Question: which of 10 crystals that contain iridium has a mean nearest-neighbour distance of 1.96 Å, within 0.03 Å? Mean nearest-neighbour distance was calculated one candidate at a time with LDA in VASP 6.6.1.

The table lists the candidates and their mean atomic mass, which is known in advance.

| candidate | structure | mean atomic mass (u) |
|---|---|---|
| CeIr3 | R-3m | 179.19 |
| NbPtIrRu | P4mm | 145.32 |
| Ir3RuSi3Ge | R3 | 104.33 |
| IrWO4 | Cmmm | 73.34 |
| LiIr6P4 | P-6m2 | 116.74 |
| TaCuIr3W | R3m | 167.50 |
| ZrTiIrMo | F-43m | 106.82 |
| IrBiS | Pmn2_1 | 144.42 |
| IrB2 | P6_3/mmc | 71.28 |
| NbIrRu2O8 | Cmm2 | 51.27 |

Among crystals that contain iridium, a higher mean atomic mass has mostly gone with a larger mean nearest-neighbour distance in earlier results, so the search uses that.

I started with ZrTiIrMo. Result: 2.74 Å. Since the value is too high, a lower mean atomic mass is needed. NbIrRu2O8, with 51.27 u, gives 1.94 Å. This crystal meets the target within the tolerance. Total: two runs.